Which of these 14 crystals that contain yttrium reaches a maximum zone-centre phonon frequency without LO shift of 652.4 cm⁻¹, within 30.0 cm⁻¹? We find out by running r2SCAN in the unnamed plane-wave code on one candidate after another.

From earlier calculations we already know the mean nearest-neighbour distance of each candidate:

```
candidate           mean nearest-neighbour distance (Å)
Y2S3 (P-3m1)                                       2.72
YSc2InAs4 (I4/mmm)                                 2.81
YNi2P2 (I4/mmm)                                    2.40
Y2ScGaN4 (R-3m)                                    2.29
YAlGa4N6 (Cm)                                      1.94
YP (rock salt)                                     2.84
YCd3 (Fm-3m)                                       3.09
YCuO2 (R-3m)                                       1.93
YScAl2O6 (Imm2)                                    1.93
YNbO4 (C2/m)                                       1.97
YAg2B2C (I4/mmm)                                   1.96
YSb (rock salt)                                    3.10
YSc4N5 (I4/mmm)                                    2.22
YSc2AlN4 (R3m)                                     2.23
```

Among crystals that contain yttrium, a larger mean nearest-neighbour distance mostly goes with a lower maximum zone-centre phonon frequency without LO shift, according to earlier results. That helps us pick the next candidate.

The first candidate is YScAl2O6, and its maximum zone-centre phonon frequency without LO shift comes out as 777.1 cm⁻¹. Too high, so we move to a larger mean nearest-neighbour distance and try YNbO4 (1.97 Å), which gives 847.2 cm⁻¹. The rule of thumb fails for YNbO4, whose result moves away from the target. The mean nearest-neighbour distance is not everything, so the search goes on. Since the result is above the target, we pick YSc4N5, with a larger mean nearest-neighbour distance of 2.22 Å. Result: 664.5 cm⁻¹. This is the crystal we were looking for, found after three runs.